The search covers 13 crystals of space group P-42_1m and seeks a formation energy of -2.2618 eV/atom, within 0.1000 eV/atom, using PBEsol in the unnamed code for one candidate after another.

For every candidate, the mean atomic mass is already known and appears in the table.

| candidate | mean atomic mass (u) |
|---|---|
| GeSnSe4 | 85 |
| RuWO4 | 58 |
| MgTe3 | 102 |
| MgTaNbO6 | 44 |
| IrRuO4 | 60 |
| HfSnO4 | 60 |
| BaTe3 | 130 |
| GeSnO4 | 43 |
| YAgS2 | 65 |
| GeSnS4 | 53 |
| TiVO4 | 27 |
| IrWO4 | 73 |
| WMoO4 | 57 |

In earlier results for crystals of space group P-42_1m, the formation energy is mostly higher when the mean atomic mass is higher. The candidates are chosen with this in mind.

A calculation for IrRuO4, the first candidate, gives a formation energy of -1.0106 eV/atom. The value is too high, so TiVO4, with a lower mean atomic mass of 27 u, comes next and gives -2.7529 eV/atom. A linear estimate from the last two results places the target near a mean atomic mass of 36 u. The closest candidate left is GeSnO4, at 43 u, which yields -1.7066 eV/atom. After three runs, the search stops with no crystal found. The results and the guiding rule give the wanted crystal a mean atomic mass between 27 u and 43 u, yet none of the untried candidates lies there. TiVO4 comes closest, with -2.7529 eV/atom.